For Zn2SeS (R3m), the strain along [0001] under uniaxial stress is varied until the calculated maximum zone-centre phonon frequency without LO shift equals 299.4 cm⁻¹ within 0.8 cm⁻¹. All runs use PBEsol in VASP 6.6.1. Only the following settings can be evaluated: -0.8, 0, +0.8 and +1.6 %.

The search begins at 0 %, which gives 300.9 cm⁻¹.
The result lies above the target. To establish the direction, a second run is carried out at +0.8 %, which yields 297.1 cm⁻¹.
Although the results for 0 % and +0.8 % enclose the target of 299.4 cm⁻¹, neither lies within the tolerance, and no setting between them is available. The closest result is 300.9 cm⁻¹, obtained with 0 %. A linear estimate puts the required setting at about +0.32 %.